The task: find one of 10 crystals that contain strontium whose maximum zone-centre phonon frequency without LO shift is 135.5 cm⁻¹, within 30.0 cm⁻¹. We calculate candidates one by one with SevenNet-0 in SevenNet 0.13.0. For each candidate, earlier calculations provide the bulk modulus. We list these values below.

```
candidate   structure  bulk modulus (GPa)
SrZrRu2O6       Fm-3m                 202
Sr2I2O           Cmmm                  29
KSrNb2O6       P4/mmm                 170
Sr2TiPbO6       Fm-3m                 127
Sr2WTeO8          I-4                  62
SrCaCo2O4      I4/mmm                  92
Rb2BaSrBr6     P2_1/c                  14
Sr2HfTiO6        P4/m                 162
SrRu2PbO6        Imm2                 150
SrSn3Te4        Pm-3m                  38
```

Among crystals that contain strontium, a higher bulk modulus mostly goes with a higher maximum zone-centre phonon frequency without LO shift, as earlier results show. This guides our next pick.

1. Sr2TiPbO6 goes first. It gives 772.2 cm⁻¹.
2. Above the target. Next comes Rb2BaSrBr6, with a lower bulk modulus of 14 GPa. It gives 130.6 cm⁻¹.

This crystal meets the target. No further calculation is needed.